Which biaxial strain in the (11-20) plane brings the mean nearest-neighbour distance of YRu3Si2 (P6/mmm) to 2.5213 Å within 0.0010 Å? Runs with PBEsol in VASP answer this. We can only run the calculations at -1.5, -1, -0.5 and 0 %.

A first calculation at 0 % returns 2.5309 Å. The value so far is too high. Since stretching a crystal usually moves its atoms apart, the next setting is -0.5 %. It gives 2.5210 Å. The run at -0.5 % gives 2.5210 Å, which meets the target of 2.5213 Å. In all, two runs were needed.